# Candidates from crystals that contain nitrogen with a required effective electron mass

This search goes through 11 crystals that contain nitrogen to find one with an effective electron mass of 0.461 mₑ within 0.010 mₑ. The calculations use PBEsol+D3 in SIESTA 5.4.2, one crystal at a time.

For each candidate, the minimum direct gap is already known from previous calculations. The values are:

| candidate | structure | minimum direct gap (eV) |
|---|---|---|
| AlIn2N3 | P3m1 | 0.39 |
| Ca2MgZnI2N2 | Cmm2 | 0.61 |
| MgGeN2 | R-3m | 2.66 |
| AlN | NiAs type | 5.15 |
| Ga3AlN4 | P3m1 | 2.38 |
| ZnSiN2 | Pna2_1 | 3.82 |
| MgGeN2 | Pna2_1 | 2.71 |
| Al6PN5 | Cm | 0.67 |
| AlIn2BN4 | I-4 | 1.64 |
| AlN | wurtzite | 4.32 |
| SiBPN4 | R3 | 4.42 |

Earlier results for crystals that contain nitrogen show that those with a larger minimum direct gap mostly have a larger effective electron mass. This guides the choice of the next candidate.

1. For AlIn2N3, the first crystal calculated, the result is 0.080 mₑ.
2. That is below the target, so we choose Ga3AlN4, whose minimum direct gap of 2.38 eV is larger. It gives 0.203 mₑ.
3. Since the value is too low, the next candidate is ZnSiN2, with a larger minimum direct gap of 3.82 eV. Its result is 0.324 mₑ.
4. To bring the value up, we go to a larger minimum direct gap. The candidate AlN (wurtzite), at 4.32 eV, gives 0.364 mₑ.
5. This is too low, so a crystal with a larger minimum direct gap is next: SiBPN4, whose minimum direct gap is 4.42 eV. It gives 1.502 mₑ.

The search ends here without a match. Based on the results so far and the rule that guided the search, the wanted crystal should have a minimum direct gap between 4.32 eV and 4.42 eV, but none of the untried candidates falls in that range. The closest result came from AlN (wurtzite), at 0.364 mₑ.